We have 15 films with (111) faces and want one with a surface energy of 1.32 J/m², allowing 0.10 J/m². Calculations with PET-MAD-S 1.6 in UPET 0.3.1 are made for one candidate at a time.

For each candidate, the table lists the mean nearest-neighbour distance from earlier calculations.

```json
[
  {"candidate": "Ga2Au(111)", "crystal structure": "antifluorite", "film": "3.5 Å", "mean nearest-neighbour distance (Å)": 2.56},
  {"candidate": "Cu3Pt(111)", "crystal structure": "Cu3Au type", "film": "10.8 Å", "mean nearest-neighbour distance (Å)": 2.58},
  {"candidate": "Ir(111)", "crystal structure": "fcc", "film": "11.2 Å", "mean nearest-neighbour distance (Å)": 2.68},
  {"candidate": "Al(111)", "crystal structure": "fcc", "film": "9.3 Å", "mean nearest-neighbour distance (Å)": 2.82},
  {"candidate": "Au(111)", "crystal structure": "bcc", "film": "7.5 Å", "mean nearest-neighbour distance (Å)": 2.76},
  {"candidate": "W(111)", "crystal structure": "bcc", "film": "15.6 Å", "mean nearest-neighbour distance (Å)": 2.66},
  {"candidate": "Cr(111)", "crystal structure": "bcc", "film": "8.9 Å", "mean nearest-neighbour distance (Å)": 2.29},
  {"candidate": "Ni3Si(111)", "crystal structure": "Cu3Au type", "film": "4.0 Å", "mean nearest-neighbour distance (Å)": 2.39},
  {"candidate": "Mg3Bi(111)", "crystal structure": "Cu3Au type", "film": "7.9 Å", "mean nearest-neighbour distance (Å)": 3.21},
  {"candidate": "InAg3(111)", "crystal structure": "Cu3Au type", "film": "9.8 Å", "mean nearest-neighbour distance (Å)": 2.94},
  {"candidate": "Ag(111)", "crystal structure": "fcc", "film": "7.2 Å", "mean nearest-neighbour distance (Å)": 2.90},
  {"candidate": "Mg3P2(111)", "crystal structure": "Pn-3m", "film": "7.0 Å", "mean nearest-neighbour distance (Å)": 2.51},
  {"candidate": "Pd3Sn(111)", "crystal structure": "Cu3Au type", "film": "7.0 Å", "mean nearest-neighbour distance (Å)": 2.79},
  {"candidate": "Al2Ru(111)", "crystal structure": "antifluorite", "film": "13.3 Å", "mean nearest-neighbour distance (Å)": 2.45},
  {"candidate": "Cs2SeBr6(111)", "crystal structure": "Fm-3m", "film": "12.3 Å", "mean nearest-neighbour distance (Å)": 2.85}
]
```

To choose the next candidate, we use a trend seen in earlier results for films with (111) faces: where the mean nearest-neighbour distance is larger, the surface energy is mostly lower. We begin with Mg3Bi(111), for which the calculation gives 0.49 J/m². This is too low, so we turn to a crystal with a smaller mean nearest-neighbour distance: InAg3(111), whose mean nearest-neighbour distance is 2.94 Å. It gives 0.71 J/m². The value lies below the target. Moving to a smaller mean nearest-neighbour distance, we calculate Al(111), whose mean nearest-neighbour distance is 2.82 Å, and get 1.02 J/m². The last two results, joined by a straight line, reach the target at a mean nearest-neighbour distance of roughly 2.70 Å. Ir(111), with 2.68 Å, is the nearest candidate left, and its result is 2.47 J/m². A linear estimate from the last two results points to a mean nearest-neighbour distance of about 2.79 Å. Of those left, Pd3Sn(111) is nearest at 2.79 Å. It gives 1.29 J/m². The search is finished, since this crystal comes close enough to 1.32 J/m². It took five runs.